# Target uniaxial stress of Fe5Co2NiPd2 (Amm2): scan over strain along [100] under uniaxial stress

Calculations with PBEsol in VASP were used to find the strain along [100] under uniaxial stress giving Fe5Co2NiPd2 (Amm2) a uniaxial stress of 2.9 GPa, within 0.3 GPa. The set of settings was fixed in advance at -2, -1, +1 and +2 %, so runs could be made at these values only.

The first run, at -1 %, gave -1.8 GPa. The value so far was too low. Since more stretching needs more tensile stress, the next run used +2 %, which gave 2.9 GPa. That met the target of 2.9 GPa within the tolerance, so the search stopped.